Finding the biaxial strain in the (001) plane that gives KLaTi2O6 (P4/mmm) the wanted volume per atom

Using PET-OMAD-S in UPET 0.3.1, I search for the biaxial strain in the (001) plane at which the volume per atom of KLaTi2O6 (P4/mmm) equals 11.70 Å³, within 0.02 Å³. I can only run the calculation at the following settings: -2, -1, 0, +1 and +2 %.

At +1 % the calculation gives 12.16 Å³.

My result is too high at this point. Since stretching a crystal usually gives it more volume, the next setting should be 0 %. It gives 11.88 Å³.

A straight line through the last two runs reaches the target at about -0.6 %. The nearest setting available is -1 %, which gives 11.73 Å³.

The last step went the right way but not far enough, so I go further, to -2 %. It gives 11.69 Å³.

The result is close enough to the target, so I end the search after four runs.

For reference, here are all the runs from this section, in the order I carried them out.

```
strain (%)  volume per atom (Å³)
1                          12.16
0                          11.88
-1                         11.73
-2                         11.69
```